Question: which of 12 crystals that contain chromium has an elastic constant C11 of 156 GPa, within 10 GPa? We calculate the elastic constant C11 with PBEsol in VASP, one candidate at a time.

The table lists the volume per atom of every candidate, taken from earlier calculations.

```
candidate	structure	volume per atom (Å³)
CrBe2Co	Heusler	9.3
CrB2	P6/mmm	7.4
CrC	rock salt	8.2
V2CrFe	P4/mmm	11.6
LiCrS2	P-3m1	15.2
Cr6InSi	Pm-3	12.3
Nb2Cr2CN	P4mm	11.1
CrSi2	P6_222	11.6
Cr6CdGe	Pm-3	12.4
Cr3Ge	Pm-3n	11.6
Cr3Si	Pm-3n	11.1
Cr3GaO	Pm-3m	10.8
```

The choice is guided by earlier results for crystals that contain chromium, in which a larger volume per atom mostly meant a lower elastic constant C11.

The first run, for CrBe2Co, gives 212 GPa.

Above target. Next is Cr3GaO, with a larger volume per atom of 10.8 Å³. Result: 510 GPa.

The result for Cr3GaO moved away from the target, against the rule of thumb. So the volume per atom is not all that counts. The search goes on. Since that is too high, we pick a crystal with a larger volume per atom, namely LiCrS2 at 15.2 Å³. It gives 155 GPa.

That settles it. This crystal is the one looked for.